### A crystal with the chosen product of resistivity and mean free path among crystals of two elements

This entry searches 14 crystals of two elements for one with a product of resistivity and mean free path of 12.2 ×10⁻¹⁶ Ω m², allowing 0.8 ×10⁻¹⁶ Ω m². I calculate candidates in turn with PBEsol, using VASP 6.6.1.

For each candidate, the table below lists the volume per atom from earlier calculations.

| candidate | structure | volume per atom (Å³) |
|---|---|---|
| ReC2 | P6_3/mmc | 9.52 |
| MnPt3 | Cu3Au type | 14.51 |
| Al4Ag | I4/mmm | 16.21 |
| CoRh | R-3m | 12.21 |
| Ti3Ag | I4/mmm | 16.38 |
| CoOs5 | R32 | 13.34 |
| PtRu5 | R32 | 13.56 |
| TiAl2 | P-3m1 | 16.29 |
| TaMo3 | P4/mmm | 15.85 |
| MgZr3 | I4/mmm | 21.65 |
| Ti2S | CdI2 type | 15.68 |
| CuRu3 | P-6m2 | 13.05 |
| KLi3 | Fm-3m | 31.91 |
| V5Au | Cmmm | 13.54 |

Earlier results for crystals of two elements show that those with a larger volume per atom mostly have a larger product of resistivity and mean free path. This guides the choice of the next candidate.

1. First candidate: MnPt3, with a product of resistivity and mean free path of 7.5 ×10⁻¹⁶ Ω m².
2. The value falls short, so I move to Ti3Ag, where the volume per atom is larger (16.38 Å³). It gives 9.8 ×10⁻¹⁶ Ω m².
3. That is too low, so the next candidate should have a larger volume per atom: MgZr3, with 21.65 Å³. It gives 27.3 ×10⁻¹⁶ Ω m².

Summary after three runs: the search found no crystal. With 12.2 ×10⁻¹⁶ Ω m² as the target, the search rule and the results in hand place the wanted volume per atom between 16.38 Å³ and 21.65 Å³, and no remaining candidate has a value there. The closest result was 9.8 ×10⁻¹⁶ Ω m², for Ti3Ag.